**Transverse speed of sound across crystals of space group C2/m that contain nickel: locating a wanted value**

Our target is a transverse speed of sound of 2.82 km/s, with a tolerance of 0.02 km/s, somewhere among 10 crystals of space group C2/m that contain nickel. We calculate the candidates one by one with MEAM in LAMMPS 22 Jul 2025. The following table gives the volume per atom for each candidate, as obtained in earlier calculations.

```
candidate,volume per atom (Å³)
MnFeCo2Ni4,11.261
CoNi6,10.953
Fe3CoNi8,11.237
CoNi5,10.966
Ni5Pd,11.697
Ni3Pd,12.056
CoNi2,10.986
Fe2Co2Ni,11.452
MnFe3Ni8,11.347
Fe5Ni,11.698
```

For crystals of space group C2/m that contain nickel, earlier results suggest that the transverse speed of sound is mostly lower when the volume per atom is larger. The choice of candidates follows this trend.

1. Our first calculation, for CoNi2, gives a transverse speed of sound of 3.23 km/s.
2. Since the value is too high, we pick Fe5Ni, whose volume per atom is larger at 11.698 Å³. The calculation gives 2.96 km/s.
3. Too high, so we choose a larger volume per atom. The next candidate is Ni3Pd (12.056 Å³), which gives 2.76 km/s.

After three runs, the workflow stops without finding a suitable crystal. The earlier results and the search rule point to a volume per atom between 11.698 Å³ and 12.056 Å³. No candidate left to try lies in that interval, and the nearest value we obtained was 2.76 km/s, for Ni3Pd.